The question addressed here is which share of In replaced by Al gives InAs (zinc blende) a bulk modulus of 58 GPa, to within 1 GPa. Runs are carried out with PET-MAD-S 1.6 in UPET 0.3.1. The set of permitted settings is limited to 0, 25, 50, 75 and 100 %, and any run must use one of these.

Starting at 50 % yields 63 GPa.

Too high so far. A second run, needed to establish the direction, is made at 25 % and returns 58 GPa. The target is reached to within tolerance, and the search ends.